The target is an ionisation energy of 4.90 eV, within 0.05 eV, among 10 films that contain nitrogen. Each candidate is calculated separately with PBEsol in VASP.

Known values of mean nearest-neighbour distance from earlier calculations:

```
candidate        crystal structure                     film  mean nearest-neighbour distance (Å)
GeSn2N4(010)                P2_1/m                    8.3 Å                                1.900
Sc3In2N5(001)                    –  11 Å, In at the surface                                2.230
ScInN2(11-20)                 P3m1                    5.3 Å                                2.049
B3P2N(100)                    Imm2                    6.0 Å                                1.638
Ga3NO3(0001)                P6_3/m                    4.7 Å                                1.796
Al2In2AsN3(010)                 Cm                    5.3 Å                                1.989
GaIn2As2N(100)                Imm2                    5.8 Å                                2.187
AlGa5N6(10-10)                P31m                    9.5 Å                                1.884
ScAlInN3(001)                    –  10 Å, Al at the surface                                2.065
InAlN2(010)                     Cm                    5.0 Å                                1.907
```

Among films that contain nitrogen, a larger mean nearest-neighbour distance mostly goes with lower values of ionisation energy, according to earlier results. The search uses this.

The search starts with Ga3NO3(0001): 5.46 eV. The value is too high, so Al2In2AsN3(010) is tried next for its larger mean nearest-neighbour distance of 1.989 Å. It gives 5.09 eV. By a straight line through the last two points, the target lies at a mean nearest-neighbour distance near 2.088 Å. The closest candidate left, ScAlInN3(001) at 2.065 Å, yields 4.87 eV. The search therefore ends here with the crystal sought.